## Among crystals of space group P6_3/mmc: a crystal with a target maximum zone-centre phonon frequency without LO shift

Here, 15 crystals of space group P6_3/mmc are candidates. One of them should have a maximum zone-centre phonon frequency without LO shift of 139.73 cm⁻¹, within 30.00 cm⁻¹. The candidates are calculated one by one with PBEsol, using VASP.

For each candidate, volume per atom has already been calculated. The results are given in the table.

| candidate | volume per atom (Å³) |
|---|---|
| LiNbS2 | 15.35 |
| RbCdBr3 | 32.70 |
| AlP | 19.42 |
| BaS | 38.35 |
| SrHCl | 19.26 |
| NaBeP | 16.89 |
| LiScO2 | 12.40 |
| KBr | 43.73 |
| TaN | 10.65 |
| CeIrAs | 19.73 |
| Hf2GaC | 15.89 |
| TiAg3 | 16.64 |
| InAu2 | 18.56 |
| MoAs | 15.85 |
| AlCuS2 | 18.24 |

It has been found for crystals of space group P6_3/mmc that, where the volume per atom is larger, the maximum zone-centre phonon frequency without LO shift is mostly lower. This guides the search.

First, SrHCl is calculated. The result is 1024.37 cm⁻¹. Too high a value is found. Next comes KBr, whose volume per atom is larger, at 43.73 Å³. The result is 126.68 cm⁻¹. The crystal sought has therefore been found.